### The uniaxial stress of NbAl2Ni9 (P4/mmm) as a function of strain along [100] under uniaxial stress: locating the target

We want the strain along [100] under uniaxial stress at which the uniaxial stress of NbAl2Ni9 (P4/mmm) comes to -2.568 GPa, give or take 0.300 GPa, and we are finding it with PET-MAD-S 1.6 in UPET. Runs are only possible at -1.5, -0.75, +0.75 and +1.5 %.

First up is the run at +1.5 %, which gives 2.914 GPa. Our current value is too high, and more stretching needs more tensile stress. That tells us which side to search, so the next setting was -0.75 %, giving -1.357 GPa. A linear estimate from the last two runs points to about -1.39 %. The nearest available setting is -1.5 %, and it gives -2.702 GPa. With that inside the tolerance, we can stop. The search used three runs altogether.